To find which of 10 crystals of four elements reaches an effective hole mass of 1.25 mₑ, to within 0.05 mₑ, the candidates go through PBE calculations in Quantum ESPRESSO one at a time. Earlier calculations supply one number per candidate, the band gap:

```
candidate   structure  band gap (eV)
Li2Be2GeS        P4mm           0.46
ScTaPb2O6        Amm2           2.90
YAlIn2N4           Cm           0.67
Sc3AlInN5         R3m           0.93
Li2TaNbO6        C2/c           3.86
Y4CdAs4S          R3m           1.07
Si3GePb4C8      I-4m2           0.84
SnPbB2O6          R-3           3.14
ZrSi4GeN8          Pm           2.49
Sc8AlGaN10        P-1           0.38
```

Within crystals of four elements, earlier results link a larger band gap to a larger effective hole mass in most cases. That link steers the choice.

1. For Sc8AlGaN10, the first candidate, the result is 0.42 mₑ.
2. The value is below the target, so the next choice is ZrSi4GeN8, with a larger band gap of 2.49 eV, and it gives 1.26 mₑ.

That is close enough to the target to end the search, after two runs, with this crystal.